### Finding the thickness of a film with (010) faces at which Zn2SeS (Cm) has a given minimum direct gap

The task is to find the thickness of a film with (010) faces at which Zn2SeS (Cm) has a minimum direct gap of 2.21 eV. A deviation of 0.01 eV is allowed. Each run is a calculation with PBEsol, done in VASP. Calculations are available only at 3.9, 5.8, 7.8 and 9.7 Å.

The first run is at 7.8 Å. It gives 2.18 eV. The value is below the target. We do not yet know the direction. A second run at 3.9 Å gives 2.64 eV. Now the target is bracketed by 3.9 Å and 7.8 Å. A run at 5.8 Å gives 2.20 eV. This is within the tolerance, so the search ends.